At what pressure does the volume per atom of WMoS4 (P-6m2) come to 17.046 Å³, give or take 0.020 Å³? This search answers the question with PBE+D3(BJ) calculations run in the unnamed code. Runs are available at 0, 0.5, 1 and 1.5 GPa and at no other settings.

The search opens with a run at 1.5 GPa, which gives 16.919 Å³.
The value obtained so far is too low. Since pressure lowers the volume per atom, the next run uses 1 GPa, which gives 17.055 Å³.
That is within the tolerance, and the search stops here, after two runs in total.